The question for this part of the work was at what uniaxial strain along x the volume per atom of ZnF2 (rutile) comes to 12.27 Å³, within 0.02 Å³. We answered it with PBE calculations in the unnamed plane-wave code. Only the settings 0, +0.6, +1.2, +1.8, +2.4 and +3 % were available for runs, and no values between them have been computed.

A first run at 0 % yielded 12.20 Å³.

Since stretching a crystal usually gives it more volume, and the value found so far was too low, the search shifted to +1.2 %, where the result was 12.34 Å³.

Drawing a straight line through the two most recent results puts the target near +0.60 %. We therefore chose +0.6 %, which is as close as the settings allow, and found 12.27 Å³.

This brought the search to an end after three runs: the setting +0.6 % gives 12.27 Å³, as close to 12.27 Å³ as required.